# Finding the strain along [0001] under uniaxial stress that gives PtSn (NiAs type) a target mean nearest-neighbour distance

The target is a mean nearest-neighbour distance of 2.717 Å for PtSn (NiAs type), with a tolerance of 0.001 Å. We vary the strain along [0001] under uniaxial stress and compute each setting with PBEsol in VASP. Runs are possible only at -1.5, -1, -0.5 and 0 %, and the search therefore stays within this set.

Starting at 0 %, we find 2.731 Å. The current value is too high. Since stretching a crystal usually moves its atoms apart, the search moves to −1 %, which gives 2.717 Å. The result meets the target of 2.717 Å within the tolerance, so the search stops here.